## Zr3TiS8 (Amm2): setting the lattice parameter c by means of the pressure

The question is at which pressure the lattice parameter c of Zr3TiS8 (Amm2) reaches 12.6593 Å, within 0.0100 Å. Calculations with optB88-vdW in SIESTA 5.4.2 provide the answer. Calculations are available only at 0, 1.5, 3 and 4.5 GPa, so the search is confined to these settings.

A first run at 0 GPa produces 12.7468 Å. It is known that pressure usually shortens the lattice parameters. As the result so far was too high, the search continued with 1.5 GPa, yielding 12.6527 Å. That result falls within the tolerance, which brought the search to an end.